The question was which of 10 crystals of space group I4mm had a density of 7.7 g/cm³, within 0.2 g/cm³. We calculated the density one candidate at a time, with PBEsol in Quantum ESPRESSO.

The mean atomic mass was already known for every candidate. It is listed below.

```
candidate	mean atomic mass (u)
TaVO5	44.6
SrLaInO4	57.9
HfTiCu2Ge2	83.1
CaRuPbO4	58.9
CoRhRu	87.6
ScBiTeO2	82.7
LaGa3Cu	82.3
SrLaGaO4	51.5
Ba3HfGeO7	64.6
Ca4SbAsO	53.3
```

Among crystals of space group I4mm, a higher mean atomic mass had mostly gone with a higher density in earlier results. We used this to choose.

1. First came SrLaInO4. Its density was 6.4 g/cm³.
2. Too low. The next candidate needed a higher mean atomic mass. Ba3HfGeO7 had 64.6 u and gave 7.3 g/cm³.
3. The value fell short, so we moved to a higher mean atomic mass. LaGa3Cu, at 82.3 u, gave 7.4 g/cm³.
4. That was too low. So a crystal with a higher mean atomic mass came next: HfTiCu2Ge2, with 83.1 u. It gave 9.2 g/cm³.
5. This was too high. We picked ScBiTeO2, with a lower mean atomic mass of 82.7 u. The result was 7.7 g/cm³.

This was the crystal we were looking for. The search stopped.